Se2C (Pa-3): the pressure that gives a chosen band gap

This section asks which pressure gives Se2C (Pa-3) a band gap of 2.090 eV, within 0.040 eV, and answers it with r2SCAN+rVV10 calculations in VASP. Calculations can be done at 0, 1.5, 3 and 6 GPa and at no other setting.

The first value, obtained at 0 GPa, is 2.599 eV.

A value that is too high at the outermost setting leaves a single direction open. The search therefore continues with 3 GPa and obtains 2.109 eV. This agrees with 2.090 eV to within the tolerance, and the search is complete.